### Which strain along [0001] under uniaxial stress gives TaCrWC (P-3m1) the density of states near the Fermi level we want?

I want the density of states near the Fermi level of TaCrWC (P-3m1) to come to 0.757 states/eV per atom, within 0.005 states/eV per atom, and I search for the strain along [0001] under uniaxial stress that achieves this with vdW-DF-cx calculations in VASP. Before these calculations, I relaxed the crystal structures with a different method, LDA. For this exercise, runs are possible at -2.4, -1.2, 0, +1.2 and +2.4 % only.

I begin with 0 %, which yields 0.798 states/eV per atom. The value is above the target. With a single run I cannot tell the direction, so I try +2.4 % next and get 0.856 states/eV per atom.

A straight line through the last two runs reaches the target at about −1.7 %. The nearest setting available is −1.2 %, and it gives 0.775 states/eV per atom. By a straight line through the two most recent points, the target lies at about −2.0 %. At −2.4 %, the closest setting I can use, I get 0.756 states/eV per atom. This meets the target of 0.757 states/eV per atom within the tolerance, and the search stops.